The biaxial strain in the (0001) plane is to be found at which ZrHf2SiC2 (P3m1) has a mean nearest-neighbour distance of 2.322 Å, within 0.001 Å. Calculations are done with PBEsol in VASP. Calculations are possible at -3.6, -2.4, -1.2 and 0 % and at no other setting.

The first run is made at -1.2 %. Result: 2.341 Å. So far the result is too high. It is known that stretching a crystal usually moves its atoms apart. The next setting was therefore -2.4 %, which gave 2.332 Å. The last two runs, joined by a straight line, point to about -3.7 %. At -3.6 %, the nearest available, 2.322 Å is obtained. This is close enough to the target. The search was completed in three runs.

All runs described above are listed below in the order in which they were made.

| strain (%) | mean nearest-neighbour distance (Å) |
|---|---|
| -1.2 | 2.341 |
| -2.4 | 2.332 |
| -3.6 | 2.322 |